# Finding the biaxial strain in the (0001) plane that gives W2Se3S (P3m1) a desired mean nearest-neighbour distance

The question here is at which biaxial strain in the (0001) plane the mean nearest-neighbour distance of W2Se3S (P3m1) reaches 2.5010 Å, within 0.0008 Å. Calculations with PET-MAD-S 1.6+D3(BJ) in UPET 0.3.1 are used to answer it. Calculations are available only at the following settings: -0.75, 0, +0.75 and +1.5 %.

We begin at 0 % and obtain 2.4891 Å. With the result too low, we can rely on a simple physical fact: stretching a crystal usually moves its atoms apart. The setting that this suggests next is +1.5 %, and it gives 2.5005 Å. That is close enough to the target of 2.5010 Å, and the search stops.